### Screening crystals that contain magnesium by refractive index

Question: which of these 12 crystals that contain magnesium reaches a refractive index of 2.23, within 0.03? We answer it with PBE in the unnamed code, one candidate per run. Here is the band gap for each candidate, taken from earlier calculations.

```
candidate	structure	band gap (eV)
MgCdS2	P3m1	1.92
CaMg2N2	P-3m1	2.02
Mg6TeSe5	P3m1	1.58
MgSe	P6_3mc	2.54
Mg3Te2Se	P3m1	1.84
Mg3TeS2	P3m1	1.31
MgSe	rock salt	1.77
MgF2	P4_2/mnm	6.83
MgGeP2	Pna2_1	1.37
MgO	wurtzite	3.41
Mg2SnO4	spinel	1.94
Mg6Te2SeS3	P31m	1.95
```

Which candidate comes next? For crystals that contain magnesium, earlier results help. A larger band gap there mostly means a lower refractive index. For MgSe (P6_3mc), the first candidate, the refractive index is 2.16. The value is below the target. So the next crystal should have a smaller band gap. Mg6Te2SeS3 has 1.95 eV, and it gives 2.18. Too low. We move to a smaller band gap and choose MgSe (rock salt), whose band gap is 1.77 eV. The result is 2.57. The value is above the target. So the next crystal should have a larger band gap. Mg2SnO4 has 1.94 eV, and it gives 1.98. The result is too low. Next comes a crystal with a smaller band gap. We take Mg3Te2Se (1.84 eV) and get 2.30. The result is too high. Next comes a crystal with a larger band gap. We take MgCdS2 (1.92 eV) and get 2.22. The search ends here, after six runs. This is the crystal we looked for.